We look for the strain along [010] under uniaxial stress that brings the mean nearest-neighbour distance of Ag3Au3Sn2 (Pmm2) to 2.8528 Å, with a tolerance of 0.0020 Å, using PET-OMAD-S calculations in UPET 0.3.1. The runs are restricted to -1.6, -0.8, 0, +0.8 and +1.6 %, and no other settings can be used.

The first run, at 0 %, gives 2.8613 Å. At this stage the value is too high. We know that stretching a crystal usually moves its atoms apart, so we move to −0.8 % and obtain 2.8527 Å. That is within the tolerance, so the search finishes after two runs.